We seek, among 13 crystals that contain vanadium, a crystal with a maximum zone-centre phonon frequency without LO shift of 232 cm⁻¹. A deviation of 30 cm⁻¹ is accepted. Each candidate is calculated separately with PBEsol, using Quantum ESPRESSO. The table gives the mean atomic mass of each candidate. These values are known in advance.

| candidate | structure | mean atomic mass (u) |
|---|---|---|
| ScVO4 | Cmcm | 26.65 |
| TiVCN | P4/mmm | 31.21 |
| VMo | Cmmm | 73.45 |
| NbV | CsCl type | 71.92 |
| Mg2VBO6 | R3 | 20.64 |
| Li4VInO6 | Cm | 24.13 |
| VBS4 | I-4 | 31.67 |
| VRh | P4/mmm | 76.93 |
| VP | NiAs type | 40.96 |
| V3Sn | Pm-3n | 67.88 |
| ZrV2Co2 | I4/mmm | 62.19 |
| BiVO4 | I4_1/amd | 53.99 |
| VW2N3 | R32 | 76.77 |

The choice is guided by a trend. For crystals that contain vanadium, those with a higher mean atomic mass mostly show a lower maximum zone-centre phonon frequency without LO shift.

A first calculation, for TiVCN, gives a maximum zone-centre phonon frequency without LO shift of 657 cm⁻¹. The value is too high. A higher mean atomic mass is called for, so ZrV2Co2 comes next (62.19 u). The result is 314 cm⁻¹. A straight line through the last two results puts the target at a mean atomic mass of about 69.60 u. Of the remaining candidates, V3Sn comes nearest, at 67.88 u. It gives 264 cm⁻¹. Drawing a straight line through the last two points, we expect the target at a mean atomic mass of roughly 71.52 u. We take NbV (71.92 u), the nearest remaining. The result is 243 cm⁻¹. This crystal meets the requirement, and the search ends.